The volume per atom of WS2 (R3m) as the biaxial strain in the (0001) plane is varied

The task is to find the biaxial strain in the (0001) plane at which WS2 (R3m) has a volume per atom of 16.310 Å³, to within 0.060 Å³, using calculations with PET-OMAD-S+D3(BJ) in UPET. Keep in mind that runs are available only at -3.6, -2.4, -1.2 and 0 %, so the answer has to be one of these values.

We begin with a run at 0 %, which gives 16.454 Å³. Since the value is too high and stretching a crystal usually gives it more volume, there is no need to test settings on the other side. The next run, at -2.4 %, produces 15.832 Å³. The target now lies between the results at -2.4 % and 0 %, so we try -1.2 %, which lies between them. It gives 16.150 Å³. At this point the search stops without success: the settings -1.2 % and 0 % are adjacent, their results bracket the target of 16.310 Å³, and both lie outside the tolerance. The nearest result belongs to 0 % and is 16.454 Å³. A straight line through the two points crosses the target near -0.6 %.